Finding the strain along [110] under uniaxial stress that gives RuO2 (rutile) a chosen product of resistivity and mean free path

Which strain along [110] under uniaxial stress gives RuO2 (rutile) a product of resistivity and mean free path of 11.527 ×10⁻¹⁶ Ω m², within 0.030 ×10⁻¹⁶ Ω m²? To find out, we calculate the product of resistivity and mean free path with PBEsol in the unnamed code at several settings. We can carry out runs at 0, +0.75, +1.5 and +2.25 % and at no other settings.

Starting at 0 %, we find 11.728 ×10⁻¹⁶ Ω m². Starting at an end of the range gave a value that was too high. That leaves a single direction to search in, and the next choice is +0.75 %. It yields 11.528 ×10⁻¹⁶ Ω m². This meets the tolerance, and no further runs are needed.